## A search over pressure for a chosen volume per atom of AlGa3O6 (Cm)

Calculations with GFN1-xTB in tblite 0.8.0 were used to determine at which pressure the volume per atom of AlGa3O6 (Cm) came to 10.314 Å³, within 0.040 Å³. Runs were possible at 0, 2.5, 5, 7.5 and 10 GPa and at no intermediate or further settings.

The first run, at 0 GPa, gave 11.056 Å³.

The result up to this point had been too high. As pressure lowers the volume per atom, 2.5 GPa lay on the side that should correct this, and it gave 10.837 Å³.

Drawing a straight line through the last two results placed the target near 8.5 GPa. The closest setting available was 7.5 GPa, and it gave 10.460 Å³.

A straight line through the last two runs reached the target at about 9.4 GPa. The nearest available setting was 10 GPa, which gave 10.294 Å³.

The result lay within the tolerance of the target, so the search for 10.314 Å³ was complete after four runs.

For reference, the runs were gathered in the following table in chronological order.

```
pressure (GPa),volume per atom (Å³)
0,11.056
2.5,10.837
7.5,10.460
10,10.294
```